The question here concerns Si5Sn (P3m1): for what biaxial strain in the (0001) plane is its mean nearest-neighbour distance equal to 2.444 Å, within 0.002 Å? I address it with GFN1-xTB, as implemented in tblite. Calculations are available only at the following settings: -2.4, -1.2, 0, +1.2 and +2.4 %.

The first run, at 0 %, gives 2.431 Å. The search has so far produced a value that is too low. As stretching a crystal usually moves its atoms apart, the setting to try next is +2.4 %. Its result is 2.445 Å.

This meets the target of 2.444 Å within the tolerance, which concludes the search. If I interpolate between the runs, the value 2.444 Å itself corresponds to about +2.23 %.